Which of 13 crystals that contain zirconium has a transverse speed of sound of 3.645 km/s, within 0.090 km/s? The transverse speed of sound is calculated with SevenNet-0 in SevenNet 0.13.0, one candidate at a time.

We begin from earlier calculations, which give the following mean nearest-neighbour distance for the candidates.

```
candidate,mean nearest-neighbour distance (Å)
BaSrZr2O6 (Fm-3m),2.289
ZrCoAs (half-Heusler),2.542
ZrTaC2 (P4/mmm),2.289
Ba2ZrPbO6 (P4/mmm),2.314
ZrVN2 (Pmmm),2.181
ZrHf2CN (R3m),2.229
Zr4Hf2P5C (P3m1),2.560
ZrTi2NbO8 (Imm2),1.986
ZrTiMoN3 (I4mm),2.129
Zr2V (P-6m2),2.860
Zr4AlPb (P-6m2),2.906
ZrNbN2 (P4/nmm),2.203
ZrTi2TaO8 (Cmm2),1.995
```

The choice is guided by earlier results for crystals that contain zirconium, in which a larger mean nearest-neighbour distance mostly comes with a lower transverse speed of sound.

First, Zr4Hf2P5C is calculated. The result is 3.058 km/s. The result is below the target. We therefore turn to a crystal with a smaller mean nearest-neighbour distance, namely Ba2ZrPbO6 (2.314 Å), and obtain 3.149 km/s. This is too low, so the next candidate should have a smaller mean nearest-neighbour distance: ZrTiMoN3, with 2.129 Å. It gives 3.095 km/s. This runs against the rule of thumb: ZrTiMoN3 takes us further from the target. Other factors besides the mean nearest-neighbour distance play a part, so the search goes on. Since the value is too low, we choose ZrTi2NbO8, whose mean nearest-neighbour distance is smaller, at 1.986 Å. Its result is 3.986 km/s. A straight line through the last two results puts the target at a mean nearest-neighbour distance of about 2.041 Å. Among the remaining candidates, ZrTi2TaO8 comes nearest, with 1.995 Å, and gives 3.695 km/s. Its value matches the target of 3.645 km/s within the tolerance, and the search stops after five runs.